Value of the biaxial strain in the (0001) plane for a chosen maximum atomic spin moment in Fe3GeS4O (P-6m2)

The maximum atomic spin moment of Fe3GeS4O (P-6m2) should reach 3.349 μB, within 0.020 μB. The biaxial strain in the (0001) plane needed for this is found from PBE calculations in VASP 6.6.1. Calculations are available only at the following settings: -1.2, 0, +1.2 and +2.4 %.

Starting at 0 %, the value comes out as 3.271 μB.

The result lies below the target, and one run cannot show which way to move. The run at +1.2 % gives 3.353 μB.

With this value inside the tolerance, the search is complete after two runs.